The task is to find the share of C replaced by O at which HfTaNb2C4 (Cmmm) has a lattice parameter b of 9.0519 Å, within 0.0020 Å, using MACE-MPA-0 calculations in MACE. The search is confined to 0, 6.25, 12.5 and 25 %, as these are the only settings at which runs can be made.

At 12.5 %, the starting point, the result is 9.0803 Å.

With the value too high and no direction yet known, the next calculation goes to 25 %. It returns 9.0830 Å.

Since the last step took the value away from the target, the next calculation goes the opposite way, to 6.25 %. It returns 9.0725 Å.

Closer, but not close enough. Pushing on to 0 % gives 9.0509 Å.

That meets the target within the tolerance, so no further runs are needed.

For exactly 9.0519 Å, interpolation between the runs gives a setting of about 0.29 %.

Here are all of those runs side by side, in the order in which they were carried out.

```
share replaced (%)   b (Å)
12.5                9.0803
25                  9.0830
6.25                9.0725
0                   9.0509
```